For HfSiC2 (R3m), the thickness of a film with (11-20) faces is varied until the surface energy is within 0.020 J/m² of 1.944 J/m². All runs use PBEsol in VASP 6.6.1. Calculations are available only at 4.9, 6.6, 8.2 and 9.8 Å.

The first run, at 6.6 Å, gives 1.718 J/m².

Since the result falls short of the target and one run cannot show the trend, 8.2 Å is tried next. Result: 1.663 J/m².

The value moved away from the target, so the search turns to 4.9 Å. It gives 1.956 J/m².

The result matches 1.944 J/m² within the tolerance. The search ends after three runs.